Ba2ZrTiO6 (P4/mmm): finding the strain along [110] under uniaxial stress that gives the wanted uniaxial stress

The uniaxial stress of Ba2ZrTiO6 (P4/mmm) should come to 1.87 GPa (tolerance 0.40 GPa). The strain along [110] under uniaxial stress is varied, and each setting is calculated with rigid-ion Morse in LAMMPS. The available settings are -1.6, -0.8, +0.8 and +1.6 %, and no others can be run.

Beginning with +1.6 %, the value comes out at 3.81 GPa. Current value too high. As more stretching needs more tensile stress, +0.8 % is the setting to try now. It gives 1.94 GPa. This meets the target of 1.87 GPa. Search ends.